It is to be determined at which pressure a volume per atom of 30.76 Å³ ± 0.10 Å³ is obtained for InAlSb2 (R3m). PBE calculations are run in VASP for this. Runs may be carried out at 0, 1, 2 and 4 GPa, and at no other settings.

The search is started at 0 GPa, where 33.22 Å³ results. It is known that pressure lowers the volume per atom. With the current value too high, the search was therefore moved to 1 GPa, which gave 32.49 Å³. Linear estimation from the last two runs points to about 3.4 GPa, so 4 GPa is used as the nearest setting. This yields 30.71 Å³. With this, the target of 30.76 Å³ is met within the tolerance, and the search is ended.

The table below lists every run described above, in the order in which it was performed.

```
pressure (GPa),volume per atom (Å³)
0,33.22
1,32.49
4,30.71
```